We searched 12 films with (11-20) faces for one with an ionisation energy of 4.973 eV, within 0.100 eV. Each candidate was calculated in turn with optB88-vdW in CP2K. For each candidate, the band gap is known from earlier calculations, as shown in the following table.

```
candidate,crystal structure,film,band gap (eV)
Si2GeC(11-20),P6_3mc,6.9 Å,0.5
AlGaAsN(11-20),P3m1,3.6 Å,2.1
AlInSbN(11-20),P3m1,3.9 Å,1.4
RbLaS2(11-20),R-3m,8.5 Å,2.4
Y2ScAlO6(11-20),–,"8 Å, O at the surface",3.6
Hf2CN4(11-20),P-3m1,7.0 Å,2.1
ZnCdTeSe(11-20),R3m,4.3 Å,2.1
Y6Sc3Al3S4O14(11-20),–,"8 Å, S at the surface",3.0
SnPbSe2(11-20),R-3m,4.3 Å,1.3
Li2ClF(11-20),P3m1,14.2 Å,5.3
CdTe(11-20),wurtzite,9.2 Å,1.6
Y6Sc3Al3Se4O14(11-20),–,"8 Å, Se at the surface",2.4
```

Among films with (11-20) faces, a larger band gap mostly goes with a higher ionisation energy, according to earlier results. This trend guided the search. The first calculation, for Si2GeC(11-20), gives 4.486 eV. The result falls short of the target. SnPbSe2(11-20), with its larger band gap of 1.3 eV, gives 4.839 eV. A straight line through the last two results puts the target at a band gap of about 1.6 eV. Of the remaining candidates, CdTe(11-20) comes nearest (1.6 eV). It gives 5.577 eV. A linear estimate places the target near a band gap of 1.4 eV. The closest remaining candidate is AlInSbN(11-20), with 1.4 eV, which gives 5.180 eV. The search ends here with no result. The band gap sought lies between 1.3 eV and 1.4 eV, as follows from the computed values and the search rule. None of the uncomputed candidates falls in this window. The closest result remains that of SnPbSe2(11-20), at 4.839 eV, against a target of 4.973 eV.